### Tuning the band gap of ZnS (R3m) by shear strain between [11-20] and [1-100]

To find the shear strain between [11-20] and [1-100] that brings the band gap of ZnS (R3m) to 3.720 eV (within 0.009 eV), a series of mBJ calculations was run in VASP. Structures used here had been relaxed beforehand with PBEsol. Only the following settings can be checked: 0, +2.25, +4.5 and +6.75 %.

At +2.25 %, the starting point, the result is 3.777 eV.

That is too high, and one run does not show which way to go. A second run at +4.5 % gives 3.717 eV.

Since this is within tolerance, the search ends after two runs.